The question is at which biaxial strain in the (0001) plane the density of MgCo6Si4Ge2 (P3m1) comes to 6.653 g/cm³, within 0.020 g/cm³. The runs use r2SCAN in the unnamed code. Only the settings -2, -1, 0, +1 and +2 % can be computed.

At -2 %, the first run gives 6.990 g/cm³. The value is too high. We know that stretching a crystal usually lowers its density. So we move to 0 %. The result is 6.773 g/cm³. A linear estimate from the last two runs gives about +1.1 %. The run is made at +1 %, the nearest setting. Result: 6.663 g/cm³. The target 6.653 g/cm³ is met within the tolerance. The search ends here.